The question is at which biaxial strain in the (001) plane the volume per atom of Ga3InAs4 (Amm2) reaches 25.897 Å³, within 0.050 Å³. Calculations with SevenNet-0 in SevenNet answer it. The permitted settings are 0, +1.5, +3 and +4.5 %. Runs at other settings are not possible.

The search starts at 0 %. The value there is 25.226 Å³. It is known that stretching a crystal usually gives it more volume. The value reached so far is too low. The next run therefore uses +3 %. Its result is 25.907 Å³. The tolerance is met. The search is complete after two runs.